The question is at which pressure the lattice parameter a of HfAu2 (I4/mmm) reaches 3.477 Å, within 0.005 Å. I answered it with PBEsol calculations in VASP. For reference, the setup only allows runs at 0, 2, 4 and 8 GPa.

The first setting tried is 8 GPa, which gives 3.465 Å. The value so far is too low. Since pressure usually shortens the lattice parameters, the next setting to try is 4 GPa, which gave 3.491 Å. That's where the search stops, with no setting inside the tolerance. The target, 3.477 Å, lies between what 4 GPa and 8 GPa give, and those two are neighbours. 8 GPa is the closer of the pair at 3.465 Å, and linear interpolation puts the crossing near 6.2 GPa.